Which strain along [001] under uniaxial stress gives PdPtSi2 (Pmc2_1) a uniaxial stress of -3.002 GPa, to within 0.300 GPa? This is determined by calculations with PET-MAD-S 1.6 in UPET. The choice of setting is restricted to -2, -1, +1 and +2 %.

Run 1, at +1 %: 1.371 GPa.
More stretching needs more tensile stress. With the value too high, -1 % is the next setting, and it yields -1.494 GPa.
A linear estimate from the last two runs puts the target near -2.1 %. The next run is at -2 %, the closest setting available, and gives -3.120 GPa.
That meets the target of -3.002 GPa. Search complete.